### Selection of a crystal by density of states near the Fermi level among crystals of space group P-6m2 that contain sulfur

Which of 8 crystals of space group P-6m2 that contain sulfur has a density of states near the Fermi level of 0.577 states/eV per atom within 0.020 states/eV per atom? Candidates are calculated one after the other with PBE in CP2K. Values of volume per atom for each candidate, from earlier calculations, are listed below.

| candidate | volume per atom (Å³) |
|---|---|
| Pt2SeS | 18.088 |
| Fe2SeS | 13.407 |
| Ta2SeS | 16.520 |
| V2SeS | 14.572 |
| Ti2SeS | 16.093 |
| Al4AsPS3 | 19.733 |
| Ni2SeS | 14.566 |
| Nb2SeS | 16.939 |

Earlier results for crystals of space group P-6m2 that contain sulfur show that those with a larger volume per atom mostly have a lower density of states near the Fermi level. This guides the choice of candidates. The search starts with Nb2SeS, which gives 0.753 states/eV per atom. Too high. Moving to a larger volume per atom, the next run is Pt2SeS (volume per atom 18.088 Å³), with a result of 0.574 states/eV per atom. The crystal therefore matches the target, and no further candidates are needed.